**Reaching a chosen longitudinal speed of sound in Ga2SbP (P-4m2) by adjusting share of Sb replaced by As**

Our aim is to tune the share of Sb replaced by As until the longitudinal speed of sound of Ga2SbP (P-4m2) equals 5.62 km/s within 0.03 km/s, with every step computed using r2SCAN in the unnamed plane-wave code. In answering it, we can draw only on calculations at 0, 33.3, 66.7 and 100 %, the settings at which runs are possible.

We begin at 66.7 %, where the calculation yields 5.39 km/s. So far the value is below the target. To learn which way to go, we make a second run at 0 %, and it returns 5.00 km/s. The direction proved wrong, so we go to the other side, to 100 %, where the result is 5.62 km/s. With this result inside the tolerance, the search stops, having taken three runs in total.